The aim is to find, among 14 films with (110) faces that contain oxygen, one with an ionisation energy of 8.64 eV within 0.10 eV. Candidates are calculated one at a time with PBEsol in Quantum ESPRESSO 7.5. For each candidate, previous calculations provide the band gap, as shown below.

```
candidate       crystal structure    film  band gap (eV)
ZrO2(110)                I4_1/amd   5.7 Å          3.925
TaBO4(110)               I4_1/amd   4.4 Å          3.004
MgV2O6(110)                  C2/m   6.5 Å          2.569
V2Zn2O7(110)                 C2/m   5.0 Å          2.422
ZnO(110)              zinc blende   8.1 Å          1.232
La2YCu3O6(110)               C2/m  10.8 Å          2.275
SnSiO4(110)                C222_1   5.1 Å          2.677
SiGeO4(110)                C222_1   5.0 Å          4.309
Al2O3(110)                   C2/m  11.3 Å          2.737
Ba2LiReO6(110)              Fm-3m   8.6 Å          1.663
SiCO4(110)                 C222_1   4.4 Å          6.309
TaRhO4(110)                I4_1md   7.1 Å          0.306
BeO(110)                 P4_2/mnm   8.2 Å          5.354
TaNO(110)                  P2_1/c   3.5 Å          1.698
```

Previous calculations on films with (110) faces that contain oxygen show a tendency for the ionisation energy to be higher when the band gap is larger, and this informs the selection.

The calculation for Ba2LiReO6(110), the first candidate, gives an ionisation energy of 5.65 eV.

The value lies below the target. The next candidate has a larger band gap: BeO(110), at 5.354 eV, which gives 7.14 eV.

This is too low, so a crystal with a larger band gap is taken next: SiCO4(110), whose band gap is 6.309 eV. It gives 8.58 eV.

The calculation for SiCO4(110) gives 8.58 eV, which meets the target after three runs.